This section determines, by PET-OMAD-S calculations in UPET, the biaxial strain in the (001) plane that brings the mean nearest-neighbour distance of Y3In5N8 (Cmm2) to 2.342 Å with a tolerance of 0.002 Å. Only the settings -2.4, -1.2, 0, +1.2 and +2.4 % are available for these runs.

A first calculation at 0 % returns 2.329 Å.

The value so far is too low. Since stretching a crystal usually moves its atoms apart, the next setting lies on the side this indicates, and +1.2 % gives 2.335 Å.

On a linear estimate from the two most recent runs, the target lies near +2.6 %. A run at +2.4 %, the nearest available setting, gives 2.342 Å.

The target is reached to within tolerance, and the search ends.